## Adjustment of biaxial strain in the (001) plane to reach a specified density for TaNb4N5 (Amm2)

A target density of 9.22 g/cm³ for TaNb4N5 (Amm2), within 0.02 g/cm³, is approached by varying the biaxial strain in the (001) plane, with each run computed using r2SCAN in VASP 6.6.1. Runs could be performed at 0, +0.75, +1.5 and +2.25 % only.

The first run, at 0 %, gives 9.53 g/cm³. +0.75 % was tried next, because the value so far was too high and stretching a crystal usually lowers its density. It gave 9.42 g/cm³.

The target is estimated at roughly +2.11 % by a straight line through the last two points. The calculation is performed at the nearest available setting, +2.25 %, giving 9.22 g/cm³. The tolerance is therefore satisfied, and the search was completed after three runs.

All runs described above are listed in the table below in the order in which they were performed.

| strain (%) | density (g/cm³) |
|---|---|
| 0 | 9.53 |
| 0.75 | 9.42 |
| 2.25 | 9.22 |